At which strain along [001] under uniaxial stress does the density of BaTi2Sb2S (P4/mmm) come to 5.968 g/cm³, within 0.006 g/cm³? Calculations with PBEsol, performed in Quantum ESPRESSO 7.5, are used to answer this. Calculations are available only at the following settings: -0.8, 0, +0.8 and +1.6 %.

An initial run is made at 0 % and gives 5.951 g/cm³.

At this stage the result is too low. It is known that stretching a crystal usually lowers its density. The search therefore moves to -0.8 %, where the value is 5.981 g/cm³. Although the results for -0.8 % and 0 % enclose the target of 5.968 g/cm³, neither lies within the tolerance, and no setting between them is available. The closest result is 5.981 g/cm³, obtained with -0.8 %. A linear estimate puts the required setting at about -0.45 %.